The question is at which thickness of a film with (110) faces the minimum direct gap of AgGaS2 (I-42d) reaches 1.72 eV, within 0.04 eV. I answer it with PBE calculations in ABINIT 10.8.3. The available runs cover 4.1, 6.1, 8.2 and 10.2 Å, with nothing in between.

The first run, at 6.1 Å, gives 1.99 eV.

That is too high, and one run does not tell me which way to go, so I make a second run at 8.2 Å. It gives 1.72 eV.

This lies within the tolerance, so I stop the search.